Goal: the strain along [100] under uniaxial stress at which the volume per atom of B2PN (Amm2) reaches 10.37 Å³, within 0.02 Å³. Calculations use PBE+D3(BJ) in Quantum ESPRESSO. The choice is limited to -4.5, -3, -1.5 and 0 %. Runs at other settings are not possible.

The first run is at 0 %. It gives 10.46 Å³. Current value: too high. Since stretching a crystal usually gives it more volume, the search moves toward −3 %. The run at −3 % gives 10.25 Å³. The last two points on a straight line give about −1.3 % for the target. The run goes to −1.5 %, the nearest option, and gives 10.36 Å³. The target was 10.37 Å³. This result is within the tolerance. No further runs are needed.

Each run from the steps above is listed here. The order is the order of the runs.

| strain (%) | volume per atom (Å³) |
|---|---|
| 0 | 10.46 |
| −3 | 10.25 |
| −1.5 | 10.36 |